Finding the pressure that gives Cs2LiSbI6 (Fm-3m) a target density

We want the pressure at which Cs2LiSbI6 (Fm-3m) has a density of 4.8 g/cm³, give or take 0.1 g/cm³. The runs below use WC in SIESTA 5.4.2. The settings available are 0, 1.5, 3 and 6 GPa. No other values can be run.

The first run, at 3 GPa, gives 5.4 g/cm³. At this point the result is too high. The physics helps here: pressure raises the density. So 1.5 GPa is the sensible next step, and it returns 5.1 g/cm³.

From the last two results, a straight line hits the target at roughly 0.0 GPa. The nearest setting, 0 GPa, gives 4.8 g/cm³. That is within the tolerance, so the search stops here.